# GaAs (zinc blende): finding the biaxial strain in the (001) plane that gives the wanted mean nearest-neighbour distance

At what biaxial strain in the (001) plane does the mean nearest-neighbour distance of GaAs (zinc blende) come to 2.515 Å within 0.002 Å? I determined this with GFN1-xTB calculations in tblite. The available runs cover 0, +1.5, +3 and +4.5 % and nothing in between.

My first calculation is at +4.5 %. It gives 2.539 Å. At this point the value was too high, and it is known that stretching a crystal usually moves its atoms apart. Following that, I tried +1.5 %, which gave 2.514 Å. This lies close enough to the target of 2.515 Å, and I stopped after two runs. An interpolation between the runs puts exactly 2.515 Å at about +1.62 %.